The mean nearest-neighbour distance of NaInO2 (R-3m) is to be brought to 2.2499 Å, within 0.0050 Å. The required pressure is found by runs with PBE, done in SIESTA 5.4.2. Runs are possible only at 0, 5, 10 and 20 GPa.

First, 0 GPa is tried. It gives 2.3063 Å. The present value is too high. The side to search is set by a known relation: pressure usually brings the atoms closer together. Accordingly 10 GPa is used. It yields 2.2506 Å. The target of 2.2499 Å is therefore reached within the tolerance. The search stops here.